Using GPAW 26.7.0 with r2SCAN, we calculate the electron affinity of 12 films that contain oxygen, one at a time, until one reaches 3.4 eV within 0.2 eV.

Earlier calculations provide the following band gaps for the candidates.

<table>
<tr><th>candidate</th><th>crystal structure</th><th>film</th><th>band gap (eV)</th></tr>
<tr><td>MgSb2O6(100)</td><td>P4_2/mnm</td><td>9.5 Å</td><td>2.382</td></tr>
<tr><td>Si2N2O(010)</td><td>Cmc2_1</td><td>8.3 Å</td><td>3.612</td></tr>
<tr><td>Ag4WO4(001)</td><td>I4/mmm</td><td>7.3 Å</td><td>0.149</td></tr>
<tr><td>AlPO4(110)</td><td>C222_1</td><td>10.2 Å</td><td>5.960</td></tr>
<tr><td>ZrTiO4(001)</td><td>C2/m</td><td>7.2 Å</td><td>3.321</td></tr>
<tr><td>CaSO4(001)</td><td>Cmcm</td><td>14.0 Å</td><td>6.379</td></tr>
<tr><td>MgZn2O3(010)</td><td>Imm2</td><td>19.4 Å</td><td>2.044</td></tr>
<tr><td>In2O3(100)</td><td>C2/m</td><td>17.4 Å</td><td>1.276</td></tr>
<tr><td>MgTiO3(001)</td><td>C2/m</td><td>19.1 Å</td><td>3.314</td></tr>
<tr><td>TaAlO4(100)</td><td>C2/m</td><td>5.8 Å</td><td>4.830</td></tr>
<tr><td>SnO2(100)</td><td>Pbcn</td><td>7.1 Å</td><td>1.859</td></tr>
<tr><td>CaWO4(101)</td><td>I4_1/a</td><td>14.2 Å</td><td>4.558</td></tr>
</table>

For films that contain oxygen, earlier results suggest that the electron affinity is mostly smaller where the band gap is larger, and the search follows this trend.

Our first calculation, for TaAlO4(100), yields 3.1 eV.

Since the value falls short, we try CaWO4(101), whose band gap is smaller at 4.558 eV. It gives 1.8 eV.

For CaWO4(101), the value went the wrong way despite its band gap, which shows that other factors matter too. The search goes on. Since the value falls short, we try MgSb2O6(100), whose band gap is smaller at 2.382 eV. It gives 6.2 eV.

The last two results point, on a straight line, to a band gap of about 3.767 eV. The nearest remaining crystal is Si2N2O(010), with 3.612 eV, giving 3.1 eV.

By a linear estimate the target lies at a band gap of about 3.493 eV. ZrTiO4(001) (3.321 eV) is the nearest candidate left and gives 3.1 eV.

The value is too low, and MgTiO3(001), having a smaller band gap of 3.314 eV, is therefore examined. It gives 3.5 eV.

This is the crystal we were after, which completes the search.